Which of the crystals that contain tellurium has the target band gap?

The aim is to find, among 9 crystals that contain tellurium, one whose band gap is 0.8 eV to within 0.1 eV. Each candidate is calculated in turn with HSE06, using the unnamed plane-wave code. The crystal structures used here had been relaxed beforehand with PBE. The following table gives the known mean atomic mass of each candidate.

| candidate | structure | mean atomic mass (u) |
|---|---|---|
| Cr3Te4 | C2/m | 95 |
| Hg4TeSe3 | P-43m | 146 |
| Zn6Te3SeS2 | P31m | 77 |
| ZnCdTeSe | Pmm2 | 96 |
| CdTe | P3_221 | 120 |
| Ba2MgTeO6 | Fm-3m | 52 |
| MgHgTeSe | P3m1 | 108 |
| Hg2TeSe | P3m1 | 152 |
| MgPb2TeO6 | Fm-3m | 66 |

For crystals that contain tellurium, earlier calculations suggest that the mean atomic mass and the band gap tend to move in opposite directions: a higher mean atomic mass mostly means a smaller band gap. That guides which candidate to try. The first candidate is MgHgTeSe, and its band gap comes out as 1.0 eV. Being too high, this points towards a higher mean atomic mass. The candidate CdTe, with a mean atomic mass of 120 u, gives 0.8 eV. This is the crystal we were looking for, so the search stops here.